I wanted one of 12 strontium-doped crystals with a substitution energy of -0.36 eV, within 0.06 eV. The candidates were calculated one by one with PBE in VASP. These are the change in volume per atom values from earlier calculations, one per candidate:

```
candidate	crystal structure	defect	change in volume (%)
K6BrCl5	P2/m	Sr-doped, cell of 24 atoms	2.9
Ca4AlBi	P4mm	Sr-doped, cell of 24 atoms	1.2
BaSnO3	cubic perovskite	Sr-doped, cell of 40 atoms	-0.7
BaZr2PbO6	Pmm2	Sr-doped, cell of 40 atoms	-0.5
RbZn4As3	P4/mmm	Sr-doped, cell of 32 atoms	-2.9
KAuC2N2	R-3	Sr-doped, cell of 36 atoms	-4.6
CsKF2	P4/mmm	Sr-doped, cell of 32 atoms	-0.1
Ca2Sn	Pnma	Sr-doped, cell of 24 atoms	0.5
BaO2	I4/mmm	Sr-doped, cell of 24 atoms	-1.7
Sc2AlInN4	C2/m	Sr-doped, cell of 32 atoms	3.4
YB2C2	P4/mbm	Sr-doped, cell of 40 atoms	1.9
NaMo3Se3	P6_3/m	Sr-doped, cell of 28 atoms	-0.5
```

For strontium-doped crystals, earlier results suggest that those with a larger change in volume per atom mostly have a higher substitution energy too. That helps narrow down which candidate to try. The first calculation is for Sr-doped RbZn4As3. It gives -0.28 eV. Since the result is above the target, I picked a crystal with a smaller change in volume per atom, Sr-doped KAuC2N2 with -4.6 %, and got -0.41 eV. It's within the tolerance, so this is the one. Total: two runs.